# Share of In replaced by Pd as a control on the density of In2Au (antifluorite)

The task was to find the share of In replaced by Pd that brought the density of In2Au (antifluorite) to 10.81 g/cm³, within 0.10 g/cm³. Calculations were done with SevenNet-0 in SevenNet. Runs were possible only at 0, 12.5, 50, 87.5 and 100 %.

At 0 %, the first result was 9.46 g/cm³. With the first run at one end of the range and its value too low, the remaining settings all lay on one side. We ran 50 % next and obtained 10.75 g/cm³. That result lay close enough to the target of 10.81 g/cm³, so no further runs were made.